# Finding a crystal with a set formation energy among crystals that contain sodium

Among 11 crystals that contain sodium, we look for one with a formation energy of −0.935 eV/atom, to within 0.080 eV/atom. Calculations use PBE in VASP, one candidate per run.

The table below lists the volume per atom for each candidate, taken from earlier calculations.

\begin{tabular}{lr}
\hline
candidate & volume per atom (Å³) \\
\hline
NaLaPb2O6 (I-42m) & 15.00 \\
KNa3Se2 (C2/m) & 30.18 \\
KNaNbSbO6 (F-43m) & 12.72 \\
NaInSi2O6 (C2/c) & 12.13 \\
NaSn2BiO6 (C2/m) & 17.10 \\
Na2Co3Au (P6\_3/mmc) & 15.92 \\
NaCrS2 (R-3m) & 18.07 \\
NaTi2O3 (P-3m1) & 10.53 \\
Na6MnAs3P (P6\_3mc) & 24.40 \\
Na2CrInO4 (C2/m) & 11.75 \\
CsNaI2 (P-3m1) & 46.17 \\
\hline
\end{tabular}

We choose candidates with one rule in mind: in earlier results for crystals that contain sodium, those with a larger volume per atom mostly had a higher formation energy.

1. We start with NaTi2O3. Its formation energy comes out as −2.449 eV/atom.
2. That's too low, so next is a crystal with a larger volume per atom: KNa3Se2, at 30.18 Å³. It gives −1.003 eV/atom.

The result is close enough to −0.935 eV/atom, so we have found the crystal we were after.